**Tuning the density of TaNb3C3 (R3m) by biaxial strain in the (0001) plane**

At which biaxial strain in the (0001) plane does the density of TaNb3C3 (R3m) come to 9.39 g/cm³, to within 0.01 g/cm³? Calculations with MACE-MPA-0 in MACE are used to find out. Settings other than 0, +0.5, +1 and +1.5 % cannot be run.

The search starts at +1.5 %, with a result of 9.23 g/cm³. Stretching a crystal usually lowers its density, and the value so far is too low. The next run accordingly uses +0.5 % and yields 9.33 g/cm³. The linear estimate is -0.10 %. The next run is therefore at 0 %, and it gives 9.39 g/cm³. The deviation from the target is within the tolerance, which ends the search.